Maximum zone-centre phonon frequency without LO shift as a selection criterion for crystals of the CsCl type

The task is to find, among 11 crystals of the CsCl type, one with a maximum zone-centre phonon frequency without LO shift of 121.64 cm⁻¹ to within 6.00 cm⁻¹. Candidates are calculated one by one with HSE06 in the unnamed plane-wave code.

The following table gives, for each candidate, the volume per atom as found in earlier calculations.

| candidate | volume per atom (Å³) |
|---|---|
| PtRu | 14.520 |
| CoW | 13.581 |
| NiPt | 12.822 |
| CuPd | 13.527 |
| VCo | 12.281 |
| FeCo | 11.807 |
| CoSi | 10.494 |
| VRh | 14.104 |
| NiSn | 15.785 |
| CoMo | 13.497 |
| TaPd | 16.538 |

In earlier results for crystals of the CsCl type, those with a larger volume per atom have mostly shown a lower maximum zone-centre phonon frequency without LO shift. The search makes use of this.

1. For TaPd, the first candidate, the maximum zone-centre phonon frequency without LO shift comes out at 88.34 cm⁻¹.
2. The result falls short of the target. The next candidate is therefore NiSn, whose volume per atom is smaller at 15.785 Å³, and it yields 124.41 cm⁻¹.

With the target of 121.64 cm⁻¹ met within the tolerance, the search ends here, after two runs, with this crystal.